# Finding the strain along [0001] under uniaxial stress that sets the maximum zone-centre phonon frequency without LO shift of CuSn (NiAs type)

For CuSn (NiAs type), the strain along [0001] under uniaxial stress is adjusted until the maximum zone-centre phonon frequency without LO shift comes to 259 cm⁻¹, within 3 cm⁻¹. The maximum zone-centre phonon frequency without LO shift is calculated with LDA in SIESTA. Runs are available only at -4.5, -3, -1.5 and 0 %.

At −4.5 %, the first run gives 320 cm⁻¹.
The starting setting was the most extreme one available. Its value exceeded the target. Settings on the far side do not exist, so the search moved the other way. With −1.5 %, the value is 272 cm⁻¹.
From a straight line through the last two runs, the target lies at about −0.7 %. At 0 %, the nearest setting, the result is 259 cm⁻¹.
This value lies close enough to the target of 259 cm⁻¹. The search is complete.